### Setting the biaxial strain in the (110) plane for a target Fermi velocity in V2CN (P4/mmm)

Which biaxial strain in the (110) plane brings the Fermi velocity of V2CN (P4/mmm) to 4.524 ×10⁵ m/s, give or take 0.010 ×10⁵ m/s? Runs with PBE in VASP settle it. The available runs cover -2.4, -1.6, -0.8 and 0 % and nothing in between.

Starting from 0 %, the calculation gives 4.431 ×10⁵ m/s.

With the first run at an extreme setting already falling short, the search can move in one direction only. It continues with −0.8 % and obtains 4.523 ×10⁵ m/s.

This result falls inside the tolerance, and the search stops here.